## Tuning the density of Al2Ga2Se3S (P3m1) by pressure

Target: a density of 4.25 g/cm³ for Al2Ga2Se3S (P3m1), within 0.03 g/cm³. Setting varied: pressure. Method: PBE+D3(BJ) in ABINIT. Values are available at 0, 1.5, 3 and 6 GPa. Other settings have no entries.

The first run, at 0 GPa, gives 4.05 g/cm³.

The current value is too low. The next setting is 3 GPa, because pressure raises the density. The result is 4.37 g/cm³.

A linear estimate from the last two runs gives about 1.9 GPa. We run at the nearest setting, 1.5 GPa, and get 4.23 g/cm³.

Result: 1.5 GPa, with 4.23 g/cm³. This meets the target. The search used three runs.

All runs from this search are listed below in the order they were made.

```
pressure (GPa)  density (g/cm³)
0                          4.05
3                          4.37
1.5                        4.23
```